## Screening crystals that contain boron for a given band gap

The task is to pick out, from 12 crystals that contain boron, a crystal whose band gap is 4.022 eV within 0.100 eV. Candidates are run one after another with optB86b-vdW in VASP 6.6.1. All crystal structures had first been relaxed with rev-vdW-DF2.

The mean atomic mass of each candidate is already known:

| candidate | mean atomic mass (u) |
|---|---|
| BN (R3m) | 12 |
| B6AsN5 (R32) | 17 |
| BSbN2 (P-3m1) | 40 |
| AlB3As2N2 (Pmm2) | 30 |
| AlB2P3 (Cmcm) | 24 |
| GaB3As2N2 (Pmm2) | 35 |
| ScBN2 (P-3m1) | 21 |
| AlBAs2 (Pmm2) | 47 |
| B6SbN5 (R32) | 21 |
| InBN2 (P-3m1) | 38 |
| InB3As2N2 (Pmm2) | 41 |
| InB7N8 (Cmm2) | 19 |

Earlier results for crystals that contain boron show that those with a higher mean atomic mass mostly have a smaller band gap. Used this to choose the next candidate.

First candidate: InB7N8, band gap 2.452 eV. Going to a lower mean atomic mass because the value is too low: BN, mean atomic mass 12 u, result 4.088 eV. This is the crystal sought (target 4.022 eV). Search stopped after two runs.